# Screening films with (11-20) faces that contain silicon for a chosen density of states near the Fermi level

Which of 13 films with (11-20) faces that contain silicon has a density of states near the Fermi level of 0.642 states/eV per atom, within 0.020 states/eV per atom? We calculate the density of states near the Fermi level one candidate at a time with PBEsol in GPAW 26.7.0. For each candidate, the mean nearest-neighbour distance is known from earlier calculations:

| candidate | crystal structure | film | mean nearest-neighbour distance (Å) |
|---|---|---|---|
| SrSi2(11-20) | R-3m | 9.7 Å | 2.6066 |
| Si4Ge2SnC3(11-20) | P3m1 | 5.2 Å | 1.9796 |
| Si3Ge3C2(11-20) | P3m1 | 6.7 Å | 2.0381 |
| Si2GeC(11-20) | P6_3mc | 3.4 Å | 1.9270 |
| SiGeC(11-20) | P3m1 | 6.6 Å | 1.9583 |
| SiGe2C(11-20) | P3m1 | 8.8 Å | 2.0764 |
| BaAlSi(11-20) | P-6m2 | 10.7 Å | 2.7947 |
| TaSiC2(11-20) | R3m | 8.0 Å | 1.9051 |
| Ba3Y2Si10(11-20) | – | 10 Å, Y at the surface | 2.6950 |
| SiGe2Pb(11-20) | R3m | 10.4 Å | 2.4880 |
| CaMgSi(11-20) | – | 9 Å, Mg at the surface | 2.7856 |
| FePdSi4(11-20) | R-3m | 7.5 Å | 2.3006 |
| SrCaSi4(11-20) | – | 8 Å, Sr at the surface | 2.6148 |

Among films with (11-20) faces that contain silicon, mean nearest-neighbour distance and density of states near the Fermi level mostly rise together: a larger mean nearest-neighbour distance tends to mean a higher density of states near the Fermi level. This guides our choice.

We start with SrCaSi4(11-20), which gives 0.349 states/eV per atom. Below target. BaAlSi(11-20) has a larger mean nearest-neighbour distance, 2.7947 Å, and gives 0.634 states/eV per atom. This is the crystal we wanted. We stop here.